For ScNbO4 (P-4m2), the pressure is sought at which the volume per atom comes to 10.24 Å³, within 0.02 Å³. Each run is a calculation with rSCAN in VASP 6.6.1. The set of settings at which calculations were possible is limited to 0, 3, 6 and 9 GPa.

At 0 GPa, the initial run yields 10.54 Å³. The value obtained so far is too high. Since pressure lowers the volume per atom, the next run uses 6 GPa, which gives 10.23 Å³.

This lies within the tolerance around the target of 10.24 Å³, and the search ends after two runs. Interpolating between the calculated points, a value of exactly 10.24 Å³ would correspond to roughly 5.81 GPa.